Among 10 crystals of space group R32, a crystal is sought whose mean nearest-neighbour distance equals 1.989 Å, within 0.030 Å. Each candidate is calculated in turn with SevenNet-0 in SevenNet. Each candidate's mean atomic mass, known beforehand, is given in the following table.

| candidate | mean atomic mass (u) |
|---|---|
| Ti3Nb3Bi2 | 105 |
| LaSc2FeO6 | 38 |
| CdSnS3 | 65 |
| Ba3Cd3SiGe2 | 103 |
| KNb2CuO6 | 38 |
| Fe4Se3S3 | 56 |
| KLiTa2O6 | 50 |
| Ag3BO3 | 55 |
| Co2NiRh3 | 81 |
| Ba2Au3Sb3O8 | 85 |

Earlier results for crystals of space group R32 show that those with a higher mean atomic mass mostly have a larger mean nearest-neighbour distance, and this guides the choice.

Calculation begins with Ag3BO3, which gives 1.742 Å.

The value is below the target. Moving to a higher mean atomic mass, the search turns to CdSnS3 (65 u), which gives 2.584 Å.

A straight line through the last two results places the target at a mean atomic mass of about 58 u. Of the remaining candidates, Fe4Se3S3 comes closest (56 u), and it gives 2.307 Å.

The search ended without a match. Based on the results gathered and the rule that guided the search, the wanted crystal was expected to have a mean atomic mass between 55 u and 56 u, yet none of the untried candidates fell within that range. The closest result was that of Ag3BO3, at 1.742 Å.